Which of these 12 crystals that contain silicon has a mean nearest-neighbour distance of 1.6242 Å, to within 0.0200 Å? To find out, we calculate the mean nearest-neighbour distance for one candidate at a time, using PBEsol in VASP. Before we start, it helps to look at the known mean atomic mass of each candidate, listed below.

```
candidate	mean atomic mass (u)
NiPd2PtSi2Ge2 (Pm)	84
Cr2MoSi6 (C222)	41
SrEuSiGe3 (Imm2)	81
NbV2Si6 (C222)	40
Ni7RuSi4 (C2/m)	52
ZrZn2SiO6 (R3)	35
HfSi7C8 (P3m1)	29
CsKSiF6 (F-43m)	35
Ti4Ni4Si3Ge (P-43m)	49
Si3GeO8 (P3m1)	24
HfSiS4 (Cmmm)	56
Co3Ru2Si10 (R-3m)	44
```

Earlier calculations on crystals that contain silicon show a trend that guides our choice: crystals of this kind with a higher mean atomic mass mostly have a larger mean nearest-neighbour distance.

Our first choice is SrEuSiGe3, and the calculation gives 2.6619 Å.

To bring the value down, a crystal with a lower mean atomic mass is needed. Si3GeO8, with a mean atomic mass of 24 u, gives 1.6174 Å.

This lies close enough to 1.6242 Å, so the search ends with this crystal after two runs.